This search covers 8 crystals of space group Imma. The target is a maximum zone-centre phonon frequency without LO shift of 594 cm⁻¹, within 10 cm⁻¹, calculated with PBEsol in VASP for one candidate at a time. Earlier calculations give the bulk modulus of each candidate, listed below.

| candidate | bulk modulus (GPa) |
|---|---|
| TiSnS4 | 42 |
| MgAlGaO4 | 184 |
| MgZnSnO4 | 159 |
| LaAlO3 | 196 |
| BaPbO3 | 113 |
| Si2PbN4 | 221 |
| MgScGaO4 | 162 |
| Si2Ge | 85 |

For crystals of space group Imma, previous results indicate that the maximum zone-centre phonon frequency without LO shift is mostly higher where the bulk modulus is higher. Candidates are chosen accordingly. First, Si2Ge is calculated, giving 495 cm⁻¹. The value lies below the target. The next candidate has a higher bulk modulus: BaPbO3, at 113 GPa, which gives 592 cm⁻¹. This crystal is the one sought, and the search ends here.